### Searching crystals with the antifluorite structure for a chosen minimum optical phonon frequency

In this example we search among 13 crystals with the antifluorite structure. The goal is a minimum optical phonon frequency of 128 cm⁻¹, within 10 cm⁻¹. We run PET-OMAD-S calculations in UPET 0.3.1, one candidate after another. We already know the bulk modulus for every candidate from earlier calculations. Here they are.

| candidate | bulk modulus (GPa) |
|---|---|
| Rb2Se | 14.40 |
| Rb2Te | 12.40 |
| K2O | 30.57 |
| In2Au | 67.62 |
| Rb2S | 19.29 |
| Na2S | 28.21 |
| Be2C | 194.62 |
| Li2S | 37.63 |
| K2Te | 12.74 |
| Ca2Pb | 26.76 |
| Mg2Si | 51.65 |
| Ga2Pd | 105.47 |
| In2Cd | 39.00 |

Earlier work on crystals with the antifluorite structure gives us a hint. If the bulk modulus is higher, the minimum optical phonon frequency is mostly higher as well. We follow this hint when choosing.

1. Our first choice is Na2S. For it we obtain 186 cm⁻¹.
2. This result is too high. So we pick a crystal with a lower bulk modulus. We choose Rb2Te, whose bulk modulus is 12.40 GPa. It gives 71 cm⁻¹.
3. By a straight line through the last two points, the target lies near 20.24 GPa in bulk modulus. Rb2S (19.29 GPa) is nearest and gives 80 cm⁻¹.
4. This result is too low. So we pick a crystal with a higher bulk modulus. We choose Ca2Pb, whose bulk modulus is 26.76 GPa. It gives 122 cm⁻¹.

So this crystal matches the target of 128 cm⁻¹. We can stop the search now.